In this exercise we look among 15 crystals that contain molybdenum for one with a formation energy of −0.850 eV/atom, within 0.100 eV/atom. The formation energy is calculated for one candidate at a time with PBEsol in Quantum ESPRESSO. Earlier calculations already give the mean nearest-neighbour distance for each candidate, as listed in the following table.

| candidate | structure | mean nearest-neighbour distance (Å) |
|---|---|---|
| TiMo5N6 | C2/m | 2.130 |
| Re3Mo | I4/mmm | 2.755 |
| NbMoN | P3m1 | 2.110 |
| IrMo3 | Pm-3n | 2.541 |
| MoSi2 | P6_222 | 2.550 |
| W3Mo2 | C2/m | 2.718 |
| Mo2N | R-3m | 2.125 |
| Mn2MoSiO7 | Cm | 1.764 |
| Mo2AsN | Pmm2 | 2.316 |
| MoO2 | Fd-3m | 2.034 |
| SrMoO3 | cubic perovskite | 2.138 |
| Mn2MoGeO7 | Cm | 1.823 |
| WMo2N3 | P-3m1 | 2.159 |
| TiV2MoN4 | P3m1 | 2.083 |
| CaMoO4 | I4_1/a | 1.886 |

Earlier results for crystals that contain molybdenum show that those with a larger mean nearest-neighbour distance mostly have a higher formation energy, and we use this to guide the choice of candidates.

The calculation for MoSi2, our first candidate, yields −0.576 eV/atom.

Since we are above the target, the next candidate should have a smaller mean nearest-neighbour distance. We choose IrMo3, whose mean nearest-neighbour distance is 2.541 Å, and get −0.098 eV/atom.

The rule of thumb fails for IrMo3, whose result lies further from the target than before. The mean nearest-neighbour distance alone does not settle the matter, and we carry on. Because the value is above the target, we look for a smaller mean nearest-neighbour distance and take Mo2AsN (2.316 Å). Its result is −0.188 eV/atom.

Too high. A crystal with a smaller mean nearest-neighbour distance should bring us closer, so we try TiV2MoN4 with 2.083 Å, which gives −1.250 eV/atom.

From the last two results, a linear estimate gives a mean nearest-neighbour distance of roughly 2.171 Å. Among the candidates left, WMo2N3 is nearest with 2.159 Å. The result is −0.570 eV/atom.

A straight line through the last two results puts the target at a mean nearest-neighbour distance of about 2.128 Å. Of the candidates left, TiMo5N6 is closest, at 2.130 Å. It gives −0.845 eV/atom.

That makes this crystal the one sought, and no further candidates need to be checked.